Calculations with PBE+D3 in GPAW are used to find the biaxial strain in the (0001) plane that brings the minimum direct gap of BiSbTeSe2 (R3m) to 0.306 eV, within 0.005 eV. Before these calculations, the structures had been relaxed with PBE+D3(BJ). Calculations are available only at the following settings: -1.2, 0, +1.2 and +2.4 %.

The first run, at 0 %, gives 0.339 eV.

This is too high, and one run does not show which way to go. A second run at +1.2 % gives 0.306 eV.

The value falls inside the tolerance around the target, 0.306 eV, and the search ends.